Calculations with PBEsol in SIESTA 5.4.2 are used to search 9 crystals of space group P4/mmm that contain selenium for one with an elastic constant C33 of 136 GPa, within 2 GPa. Only one candidate is calculated at a time. Earlier calculations provide the formation energy for every candidate, as given in the following table.

```
candidate	formation energy (eV/atom)
GaInSe2	-0.4421
Cd2SeS	-0.5443
MgSnSe2	-0.8230
CaCuSe2	-0.8993
Sn2SeS	-0.5065
Ge2SeS	-0.3012
MgZnSe2	-0.8567
Pb2SeS	-0.6077
Ge2TeSe	-0.1585
```

Earlier results for crystals of space group P4/mmm that contain selenium show that those with a higher formation energy mostly have a higher elastic constant C33. This is used to guide the choice of the next candidate.

1. The search is begun with Pb2SeS, for which 140 GPa is obtained.
2. This is too high, so a crystal with a lower formation energy is taken next: MgZnSe2, whose formation energy is -0.8567 eV/atom. It gives 136 GPa.

This crystal meets the target within the tolerance, and no further candidates are examined after two runs.